Problem: at which biaxial strain in the (100) plane does the mean nearest-neighbour distance of Ru2SnPb3O9 (P4/mmm) reach 2.107 Å, within 0.002 Å? We answer this with calculations using PBEsol in the unnamed code. The calculations are limited to the settings -2, -1, 0, +1 and +2 %.

A first calculation at 0 % yields 2.133 Å. The value so far is too high. We know that stretching a crystal usually moves its atoms apart. This tells us which side to search. The next setting is −1 %, and it gives 2.120 Å.

A linear estimate from the last two runs gives about −2.0 %. The nearest setting we can use is −2 %. There the value is 2.107 Å. This lies within the tolerance, so we are done.